**Screening crystals with the cubic perovskite structure by band gap**

Problem: which of 13 crystals with the cubic perovskite structure has a band gap of 7.27 eV, within 0.30 eV? The band gap is calculated with revPBE in FLEUR, one candidate at a time. All structures come from an earlier relaxation with PBE, a different method.

The mean atomic mass of each candidate is already known:

| candidate | mean atomic mass (u) |
|---|---|
| CaZrO3 | 36 |
| BaSnO3 | 61 |
| KMgF3 | 24 |
| CsTlI3 | 144 |
| PbZrO3 | 69 |
| RbMgF3 | 33 |
| CaHfO3 | 53 |
| CaSnO3 | 41 |
| SrZrO3 | 45 |
| BaZrO3 | 55 |
| MgAgF3 | 38 |
| CsTlCl3 | 89 |
| LaFeS3 | 58 |

Among crystals with the cubic perovskite structure, a higher mean atomic mass has mostly gone with a smaller band gap in earlier results, so the search uses this as a guide.

The first candidate is BaSnO3, with a band gap of 0.45 eV. Since the value is too low, the search moves to a lower mean atomic mass. The choice is KMgF3 (24 u), which gives 7.20 eV. Match found. The search is complete after two runs.